## Matching a desired longitudinal speed of sound within crystals that contain silicon

To find which of 10 crystals that contain silicon has a longitudinal speed of sound of 4.320 km/s within 0.100 km/s, calculations with PET-MAD-S 1.6 in UPET were carried out candidate by candidate.

The candidates are listed below together with their mean nearest-neighbour distance, as determined in earlier calculations.

| candidate | structure | mean nearest-neighbour distance (Å) |
|---|---|---|
| SiGe4SnN8 | I-4 | 1.81 |
| ZrTiTa2Si3Ge | Pm | 2.57 |
| HfSiSe | P4/nmm | 2.67 |
| MgZn3Si4N8 | P1 | 1.82 |
| HfTaSi | Pnma | 2.64 |
| SiGe5 | P2_1 | 2.45 |
| Ti2TaNbSi4 | Pmm2 | 2.59 |
| Pt3IrSi4 | Pm | 2.42 |
| TiMoSiC | R3m | 2.24 |
| Th2SiGe | Pmc2_1 | 2.85 |

For crystals that contain silicon, earlier results indicate that the longitudinal speed of sound is mostly lower where the mean nearest-neighbour distance is larger. This was taken into account when the candidates were chosen.

A value of 5.982 km/s was obtained for the first candidate, Ti2TaNbSi4. Too high a result led to the choice of a crystal with a larger mean nearest-neighbour distance, namely HfSiSe (2.67 Å), which yielded 4.374 km/s. This crystal is thus the one that was looked for, and no further candidates were calculated.